Setting the density of TiCu (P4/nmm) by varying the biaxial strain in the (110) plane

We look for the biaxial strain in the (110) plane that brings the density of TiCu (P4/nmm) to 6.707 g/cm³, allowing a tolerance of 0.030 g/cm³. The calculations use r2SCAN in the unnamed code. Since calculations could be done at -3, -1.5, 0, +1.5 and +3 % only, the question must be answered among these values.

Starting at 0 %, we find 6.560 g/cm³.

The value so far is too low. Since stretching a crystal usually lowers its density, the next setting to try is -1.5 %, which gives 6.693 g/cm³. This is within the tolerance, so the search ends here.